Which biaxial strain in the (001) plane gives Ba5In4Te4S7 (Imm2) a density of 4.912 g/cm³? The tolerance is 0.007 g/cm³. Runs with MACE-MPA-0+D3(BJ) in MACE 0.3.16 settle this. Runs are available only at the following settings: -1, 0, +1 and +2 %.

Run one is at 0 %. It gives 4.963 g/cm³.

The value so far is too high. It is known that stretching a crystal usually lowers its density. The next setting is chosen on the side this points to. That setting is +1 %. It gives 4.913 g/cm³.

This value counts as a match for the target of 4.912 g/cm³. The search ends here.